Target: a lattice parameter b of 4.665 Å for TiMo (Cmmm), give or take 0.007 Å. The setting to find is the pressure. Calculations are done with PET-OMat-S in UPET 0.3.1. The available settings are 0, 4, 8, 12 and 16 GPa. There are no runs at any other setting.

We start at 0 GPa. That gives 4.696 Å. We know that pressure usually shortens the lattice parameters. With the current value too high, that points to 4 GPa, and the run there gives 4.660 Å. That meets the target of 4.665 Å within the tolerance, which ends the search.